Among 13 films with (11-20) faces, we search for one with an ionisation energy of 5.42 eV within 0.06 eV, calculating each candidate separately with PBEsol in the unnamed code. For each candidate, the band gap from earlier calculations is listed here.

| candidate | crystal structure | film | band gap (eV) |
|---|---|---|---|
| Al2GaSb3(11-20) | P3m1 | 8.7 Å | 0.615 |
| Zn3Hg2SeS4(11-20) | R3m | 7.9 Å | 1.434 |
| Ga2In3As2P3(11-20) | R3m | 8.2 Å | 1.135 |
| InCdSbS(11-20) | R3m | 6.6 Å | 1.066 |
| ZnS(11-20) | R3m | 3.8 Å | 2.976 |
| Ba2Ag2BiP(11-20) | P-6m2 | 9.4 Å | 0.541 |
| ScZnInO4(11-20) | R3m | 5.1 Å | 1.749 |
| In2SbAs(11-20) | R3m | 11.2 Å | 0.551 |
| AgBr(11-20) | wurtzite | 17.4 Å | 1.310 |
| La2MgMnO6(11-20) | R-3 | 11.0 Å | 1.280 |
| In4CdSb4S(11-20) | R3m | 9.1 Å | 0.915 |
| In5Sb2AsP2(11-20) | R3m | 6.5 Å | 0.353 |
| AlIn4As2P3(11-20) | R3m | 6.2 Å | 0.525 |

Earlier results for films with (11-20) faces show that those with a larger band gap mostly have a higher ionisation energy. This guides the choice of the next candidate.

For Al2GaSb3(11-20), the first candidate, the result is 4.77 eV. As the value falls short of the target, the next candidate should have a larger band gap. This is La2MgMnO6(11-20), at 1.280 eV, which gives 5.45 eV. Here we have found the crystal in question, and no further run is needed.